This section searches for the biaxial strain in the (001) plane at which PdPtSi2 (Pmc2_1) has a volume per atom of 15.11 Å³, within 0.02 Å³. The runs use PBE in GPAW. Results are available for -3, -2, -1 and 0 %, and nowhere in between.

At 0 %, the starting run gives 15.27 Å³. So far the result is too high, and stretching a crystal usually gives it more volume. This points to -2 % as the next setting. It gives 14.99 Å³. The last two runs, joined by a straight line, point to about -1.1 %. The nearest setting available is -1 %, and it gives 15.12 Å³. With the target of 15.11 Å³ met within the tolerance, the search ends.